Determination of the pressure that sets the minimum optical phonon frequency of KLuS2 (R-3m)

The task is to find the pressure at which the minimum optical phonon frequency of KLuS2 (R-3m) reaches 97.50 cm⁻¹, within 0.40 cm⁻¹. This is determined by calculations with MACE-MPA-0 in MACE 0.3.16. Runs are limited to 0, 0.5, 1 and 2 GPa.

At 0 GPa, the calculated value is 93.16 cm⁻¹.

The first run used a setting at one end of the range, and its result was too low. Only settings on one side of it remain, so 1 GPa is run next. It gives 97.41 cm⁻¹.

This meets the target of 97.50 cm⁻¹ within the tolerance, and the search stops here.